The mean nearest-neighbour distance of crystals that contain aluminium: a targeted search

Calculations with PET-OMat-S in UPET are used to identify which of 12 crystals that contain aluminium has a mean nearest-neighbour distance of 2.489 Å, within 0.020 Å. The candidates are treated one at a time. The table below lists the candidates together with their mean atomic masses, which are already known.

| candidate | mean atomic mass (u) |
|---|---|
| Al4Pt3Ir (Pm) | 110.7 |
| AlGaTeS2 (Imm2) | 57.7 |
| AlGa2P2N (Imm2) | 40.4 |
| TiAlIn4As5P (Cm) | 78.3 |
| MnAlFe2 (Heusler) | 48.4 |
| Al2Ga2SbAs2P (Fmm2) | 62.0 |
| Al3SbP2 (Imm2) | 44.1 |
| Al2B4Sb2As3P (Cm) | 49.7 |
| AlGaIn2Sb4 (P3m1) | 101.7 |
| Al4CoCu (R-3m) | 38.4 |
| MnAlNi2 (Heusler) | 49.8 |
| Al3GaIn2N6 (Cm) | 38.7 |

In earlier results for crystals that contain aluminium, the mean atomic mass and the mean nearest-neighbour distance mostly rise together: a higher mean atomic mass goes with a larger mean nearest-neighbour distance. This is used to select candidates.

The search begins with MnAlFe2, which gives 2.460 Å.

As the value falls short of the target, the next candidate is chosen with a higher mean atomic mass. This is MnAlNi2 (49.8 u), which yields 2.501 Å.

This crystal is the one looked for, and no further candidates need to be examined.